Which pressure gives MgGe2PbO5 (P3m1) a lattice parameter c of 13.720 Å, within 0.030 Å? This is determined with rVV10 in the unnamed plane-wave code. No settings other than 0, 0.5, 1, 1.5 and 2 GPa are available for runs.

The search starts at 0 GPa, with a result of 13.915 Å. The value so far is too high. Since pressure usually shortens the lattice parameters, the next run uses 1 GPa, which gives 13.546 Å. A straight line through the last two runs reaches the target at about 0.53 GPa. The nearest available setting, 0.5 GPa, gives 13.722 Å. The result is within the tolerance, and the search stops.